Among 9 crystals that contain magnesium, the aim is to find one with a formation energy of -1.60 eV/atom, within 0.08 eV/atom, by calculating the formation energy with SevenNet-l3i5 in SevenNet 0.13.0 for one candidate after another.

Listed below is the volume per atom of each candidate, taken from earlier calculations.

| candidate | structure | volume per atom (Å³) |
|---|---|---|
| MgZn3O4 | Cmmm | 10.065 |
| Mg5Al3 | Amm2 | 20.081 |
| MgZn3O4 | R-3m | 10.052 |
| Mg2CdO3 | Immm | 11.088 |
| Mg4Ga2O7 | P6_3/mmc | 11.582 |
| Mg4GeSn | P4/mmm | 24.215 |
| MgSnO3 | Cm | 11.607 |
| Mg3CuS4 | P-6m2 | 20.262 |
| MgZnAl4O8 | Cm | 10.047 |

For crystals that contain magnesium, earlier results indicate that the formation energy is mostly higher where the volume per atom is larger. The search uses this as a guide. Calculated first, Mg3CuS4 gives -1.01 eV/atom. With the result above the target, Mg5Al3 is chosen for its smaller volume per atom of 20.081 Å³. It gives 0.01 eV/atom. Contrary to the rule of thumb, Mg5Al3 moved the result away from the target. The volume per atom therefore does not decide everything, and the search continues. With the result above the target, MgZn3O4 (Cmmm) is chosen for its smaller volume per atom of 10.065 Å³. It gives -1.65 eV/atom. The crystal thus meets the target within the tolerance, and the search ended.